The volume per atom of NbCrN2 (Pmm2) depends on the strain along [001] under uniaxial stress, and the task is to find the setting at which it equals 9.768 Å³ within 0.007 Å³. All calculations use CHGNet 0.3.0 in the chgnet package. For this question, the available settings are -1.2, 0, +1.2 and +2.4 %. Runs at any setting in between cannot be made.

Starting at 0 %, the calculation returns 9.822 Å³. Stretching a crystal usually gives it more volume, as is known from physics. With the current value too high, this fixes the side on which the next setting lies, and −1.2 % was therefore run. Its result was 9.772 Å³. This is within the tolerance, and the search ends here after two runs.